Goal: a density of 8.346 g/cm³ for Zn2Fe3Ni5 (P4/mmm), within 0.010 g/cm³, by varying the biaxial strain in the (001) plane. All runs use PBE in VASP 6.6.1. The available settings are -1.5, -0.75, 0, +0.75 and +1.5 %. Runs at other settings are not possible.

Starting at 0 %, the result is 8.452 g/cm³. It is known that stretching a crystal usually lowers its density. As the value so far is too high, +1.5 % is chosen next and yields 8.352 g/cm³. The tolerance is met, which completes the search after two runs.